Selecting from crystals of space group I-42m by elastic constant C13

The question here is which of the 11 crystals of space group I-42m comes to an elastic constant C13 of 69.31 GPa, to within 2.00 GPa. Calculations are done one candidate at a time, with PBEsol in GPAW 26.7.0. The candidates and their mean nearest-neighbour distances, as obtained in earlier calculations, are as follows:

| candidate | mean nearest-neighbour distance (Å) |
|---|---|
| AlCd2CuTe4 | 2.636 |
| MgCd2HgSe4 | 2.597 |
| Rb2GaInSe4 | 2.711 |
| K2GaInSe4 | 2.699 |
| CdAg2SiS4 | 2.285 |
| B4Sb2AsP | 2.067 |
| TiAg4S4 | 2.400 |
| AlCd2AgS4 | 2.361 |
| Al4Sb3As | 2.552 |
| InCd2AuSe4 | 2.604 |
| Li2CdSiS4 | 2.256 |

The choice was guided by earlier results for crystals of space group I-42m: where the mean nearest-neighbour distance is larger, the elastic constant C13 is mostly lower.

A first calculation for K2GaInSe4 returns 9.35 GPa. As the result falls short of the target, the next candidate has a smaller mean nearest-neighbour distance. B4Sb2AsP (2.067 Å) yields 69.78 GPa. This crystal is therefore the one sought, and the search ends here.